Search over share of Si replaced by Ge for the formation energy of TiSi2 (Fddd)

The aim is the share of Si replaced by Ge at which TiSi2 (Fddd) has a formation energy of -0.4075 eV/atom, within 0.0020 eV/atom. Runs with r2SCAN in VASP are used to find it. The available settings are limited to 0, 25, 50, 75 and 100 %.

The first run, at 50 %, gives -0.4341 eV/atom.

The first value falls short of the target. A run at 100 % is needed to show the direction and yields -0.4008 eV/atom.

With the target between the values at 50 % and 100 %, the run at 75 % comes next and gives -0.4121 eV/atom.

Settings 75 % and 100 % are next to each other and their results enclose the target of -0.4075 eV/atom. Neither is close enough. The closer of the two is 75 %, at -0.4121 eV/atom. On a straight line between them, the target lies near 85 %.